This section asks which pressure gives Al2Cu (I4/mcm) an entropy at 298 K of 27.08 J/(K·mol of atoms), within 0.10 J/(K·mol of atoms). Each run is a PBEsol calculation in VASP. The choice is restricted to the settings 0, 1.5, 3 and 6 GPa, since runs are possible at these values only.

At 0 GPa, the starting point, the result is 28.14 J/(K·mol of atoms). With the first run already at an end of the range and its value too high, there was just one direction left to go. Moving that way to 3 GPa gave 27.06 J/(K·mol of atoms). Since this lies within the tolerance, no further runs are needed. By interpolation between the runs, 27.08 J/(K·mol of atoms) itself corresponds to about 2.94 GPa.